Crystals of space group Cm and their mean nearest-neighbour distances: finding a match

Let's find which of 12 crystals of space group Cm reaches a mean nearest-neighbour distance of 2.042 Å, within 0.020 Å. The mean nearest-neighbour distance of each candidate comes from r2SCAN in VASP, one at a time.

For each candidate the mean atomic mass is already available, as listed below.

```
candidate      mean atomic mass (u)
AlIn4As3N2                    73.90
TiSn3Se4S4                    70.68
Ge2Sb2Te3SeS                  98.07
Ge4Sn3Te6Se                  106.52
Y3Sc2Ga3N8                    42.37
Zr4Hf2C3N3                    66.66
Cd2Pb3TeSe4                  128.99
Cu2HgGeTeS3                   78.01
Al3Ga3SbAs3P2                 58.22
InB2Bi2As                    104.89
Al2In3As5                     77.30
K3NaAg8S6                     66.42
```

Earlier results for crystals of space group Cm show that those with a higher mean atomic mass mostly have a larger mean nearest-neighbour distance. That gives us a way to choose the next candidate.

We start with Cd2Pb3TeSe4, and its mean nearest-neighbour distance comes out at 2.882 Å.

Too high. We go to a lower mean atomic mass and take Al3Ga3SbAs3P2, whose mean atomic mass is 58.22 u. That gives 2.422 Å.

Since that's too high, we look for a lower mean atomic mass. For Y3Sc2Ga3N8 the mean atomic mass is 42.37 u, and the result is 2.049 Å.

This result falls within the tolerance, which makes this crystal the one being looked for.